The aim is to find, among 11 crystals that contain lead, one with an effective electron mass of 1.160 mₑ, within 0.040 mₑ. Candidates are calculated one by one with PBE in GPAW.

Earlier calculations give the minimum direct gap of each candidate:

| candidate | structure | minimum direct gap (eV) |
|---|---|---|
| HfAl2PbO6 | Imm2 | 3.325 |
| WMoPb2O8 | I-4 | 2.998 |
| Ge3Pb2C5 | C2 | 0.970 |
| Cd4PbSe5 | Imm2 | 1.364 |
| HgPbSe2 | P3m1 | 0.585 |
| Si2PbC3 | Imm2 | 0.803 |
| PbTe | rock salt | 0.779 |
| Pb4Te3Se | P3m1 | 1.005 |
| NaPbI3 | cubic perovskite | 1.373 |
| CaAl4PbTe8 | P422 | 1.530 |
| Si2GePbN4O2 | P1 | 1.671 |

Among crystals that contain lead, a larger minimum direct gap has mostly gone with a larger effective electron mass in earlier results. The choice follows this trend.

NaPbI3 comes first. Its effective electron mass is 0.169 mₑ. The last result is too low. A larger minimum direct gap points to HfAl2PbO6 (3.325 eV), which gives 1.140 mₑ. This crystal meets the target of 1.160 mₑ, and the search ends after two runs.